We want the biaxial strain in the (111) plane at which Li2S (antifluorite) has a Debye temperature of 600.68 K, with a tolerance of 2.00 K. Each run is a PBEsol calculation in Quantum ESPRESSO 7.5. Only the following settings can be used in a run: -2.4, -1.2, 0, +1.2 and +2.4 %.

We start at 0 %. The result is 593.05 K. Too low. A single run does not say which way to change the setting, so the next run is at +1.2 %. It gives 584.93 K.

A linear estimate from the last two runs puts the target near -1.1 %. We use the closest available setting, -1.2 %. It gives 600.21 K. No further runs are needed, because this value is within the tolerance. In total, the search took three runs.